At which strain along [100] under uniaxial stress does the minimum direct gap of Y3AlIn4N8 (C222) reach 0.99 eV, within 0.01 eV? I answer this question with PBEsol calculations in VASP. The settings at which I am able to carry out runs are 0, +1.5, +3 and +4.5 %.

At 0 % the calculation gives 0.90 eV. My first run used a setting at the end of the range, and its value came out too low. Only settings on one side remain, so I try +1.5 % next, which gives 0.94 eV. Fitting a straight line through the two latest runs, I estimate +3.4 %. At +3 %, the closest setting available, the value is 0.97 eV. A straight line through the last two runs reaches the target at about +4.0 %. The nearest setting available is +4.5 %, which gives 0.99 eV. The result is close enough to the target, so I end the search after four runs.